**Finding the biaxial strain in the (001) plane that gives NbVO4 (Cmmm) the density we want**

This example shows how to search for the biaxial strain in the (001) plane that brings the density of NbVO4 (Cmmm) to 5.240 g/cm³, within 0.010 g/cm³. Each run is a PBEsol calculation in VASP 6.6.1. Runs are possible at 0, +1.2, +2.4 and +3.6 %, and at no other settings in between or beyond these.

Starting at 0 %, we obtain 5.341 g/cm³. With the value currently too high, we can use the fact that stretching a crystal usually lowers its density. This points us to +1.2 %, which gives 5.271 g/cm³. The last step went the right way but not far enough, so we go further, to +3.6 %. This gives 5.125 g/cm³. Since the target falls between the values at +1.2 % and +3.6 %, the next run is at +2.4 %, in between. This gives 5.199 g/cm³. The search stops here without a setting that works. For +1.2 % and +2.4 %, which sit side by side among the available settings, the results lie either side of 5.240 g/cm³ but both fall outside the tolerance. The better of the two is +1.2 %, at 5.271 g/cm³. A straight line between them crosses the target at about +1.7 %.

Here, in order, is the full list of runs that we have just worked through.

```
strain (%)  density (g/cm³)
0                     5.341
1.2                   5.271
3.6                   5.125
2.4                   5.199
```